## Finding the biaxial strain in the (0001) plane at which SrTiO3 (P6_3/mmc) reaches a target density

The density of SrTiO3 (P6_3/mmc) should come to 4.81 g/cm³, within 0.01 g/cm³. Calculations in VASP 6.6.1 with PBE show at which biaxial strain in the (0001) plane this happens. Runs are possible only at 0, +1.2, +2.4 and +3.6 %.

The first run, at +2.4 %, gives 4.65 g/cm³. With the value too low, the search turns to +1.2 %, because stretching a crystal usually lowers its density. The run gives 4.73 g/cm³.

The last two runs, joined by a straight line, point to about 0.0 %. The next run, at 0 %, the nearest available setting, gives 4.81 g/cm³. This meets the target: at 0 %, the value is 4.81 g/cm³, after three runs.